### Search over strain along [001] under uniaxial stress for a target uniaxial stress in SrO (rock salt)

At which strain along [001] under uniaxial stress does the uniaxial stress of SrO (rock salt) come to 1.5 GPa, within 0.3 GPa? This is determined by calculations with rigid-ion Morse in LAMMPS. No settings other than -2, -1, +1 and +2 % can be run.

A first run at -2 % gives a value of -3.7 GPa.

The result so far is too low, and more stretching needs more tensile stress. On that basis the search continues with +1 %, which returns 1.5 GPa. That meets the target of 1.5 GPa within the set tolerance, so no further runs are needed.